This search sought the pressure giving ZnCdSeS (Pmm2) a lattice parameter b of 4.069 Å, within 0.002 Å. All runs used Stillinger-Weber with LAMMPS. Runs were possible only at 0, 0.5, 1 and 1.5 GPa.

A first calculation at 1 GPa returned 4.058 Å. The value so far was too low. Since pressure usually shortens the lattice parameters, the next run used 0 GPa, which gave 4.078 Å.

A straight line through the last two runs reached the target at about 0.45 GPa. The nearest available setting, 0.5 GPa, gave 4.068 Å. The tolerance was met at this point, and the search for 4.069 Å was complete.